Search over share of In replaced by Sc for a target mean nearest-neighbour distance in InCuO2 (R-3m)

This entry records the search for the share of In replaced by Sc at which the mean nearest-neighbour distance of InCuO2 (R-3m) reaches 1.9155 Å, within 0.0020 Å. Each run is a MACE-MPA-0 calculation performed in MACE 0.3.16. Calculations are available only at the following settings: 0, 33.3, 66.7 and 100 %.

The initial setting is 33.3 %, and the corresponding result is 1.9386 Å. The value is too high, and one run alone does not indicate how the setting should change. A second calculation at 100 % yields 1.9149 Å. This value meets the target of 1.9155 Å within the tolerance, which concludes the search. If the runs are interpolated, a value of precisely 1.9155 Å corresponds to a setting of approximately 98.3 %.